Using PBE in VASP 6.6.1, candidates from 12 crystals of space group I-42m that contain chromium are calculated in turn to find a volume per atom of 18.2 Å³, within 0.4 Å³. The table gives the mean atomic mass of each candidate, known in advance.

```
candidate     mean atomic mass (u)
CrBi2O6                       62.9
Y3Cr6Si2                      57.7
Cr8PdSi2Sb4                   71.0
La2CrO6                       47.3
Cr6Be15Pd8                    44.8
Cr8PdGe2Sb4                   77.0
Cr6Ni16Ge7                    60.7
CrCu2SnS4                     53.3
Cr6Fe8Ni8As7                  60.4
V2CrO6                        27.8
Cr3P                          46.7
La2Dy17Cr4                   141.2
```

Guide for the choice: in earlier results for crystals of space group I-42m that contain chromium, mean atomic mass and volume per atom mostly rise together, a higher mean atomic mass with a larger volume per atom.

The search begins with CrCu2SnS4, whose volume per atom is 20.7 Å³. The value lies above the target. A lower mean atomic mass is called for, and Cr6Be15Pd8, at 44.8 u, gives 11.2 Å³. The last two results give a linear estimate of about 51.1 u for the mean atomic mass. Among the remaining crystals La2CrO6 is closest, at 47.3 u. It gives 16.0 Å³. Ending the search here. From the results so far and the guiding rule, the wanted crystal should have its mean atomic mass between 47.3 u and 53.3 u. No candidate left untried falls between these values. Closest so far: La2CrO6 at 16.0 Å³.